The question is which of 16 crystals that contain tantalum has a minimum direct gap of 1.9 eV to within 0.1 eV. The minimum direct gap is obtained candidate by candidate from LDA calculations in GPAW. The following table gives the formation energy of every candidate, as found in earlier calculations.

```
candidate           formation energy (eV/atom)
Ba2TaBiO6 (Fm-3m)                      -2.8477
YTaO4 (P-4m2)                          -3.4796
ScTaO4 (P-4m2)                         -3.4755
TaAlSiGeO8 (I-4m2)                     -2.7971
ScTaO4 (P2/c)                          -3.5747
TaCu3S4 (P-43m)                        -0.6977
TaAu3S4 (P-43m)                        -0.4055
YTaSi2O8 (I-4m2)                       -3.3210
LuTaSi2O8 (I-4m2)                      -3.3066
ScTaPb2O6 (P4/mmm)                     -2.6451
LuTaSiGeO8 (I-4m2)                     -2.9934
Ba2TaSbO6 (Fm-3m)                      -2.8421
TaAlSn2O6 (P4/mmm)                     -2.4640
Ba2ScTaO6 (Fm-3m)                      -3.5783
Ca2ScTaO6 (P4/mmm)                     -3.4190
LaTaO4 (P-4m2)                         -3.2823
```

Since earlier results for crystals that contain tantalum show that a higher formation energy mostly comes with a smaller minimum direct gap, we choose the next candidate with this in mind.

Beginning with YTaSi2O8, we find a minimum direct gap of 3.7 eV. The value is too high. A higher formation energy should help, so we take TaAlSn2O6, whose formation energy is -2.4640 eV/atom, and obtain 1.0 eV. Taking the last two results as points on a straight line places the target at a formation energy near -2.7497 eV/atom. With -2.7971 eV/atom, TaAlSiGeO8 is the nearest remaining candidate. It gives 4.1 eV. A straight line through the last two results puts the target at a formation energy of about -2.5607 eV/atom. Of the candidates left, ScTaPb2O6 comes nearest with -2.6451 eV/atom, and it gives 1.9 eV. For ScTaPb2O6 we obtain 1.9 eV, close enough to 1.9 eV, so the search is complete after four runs.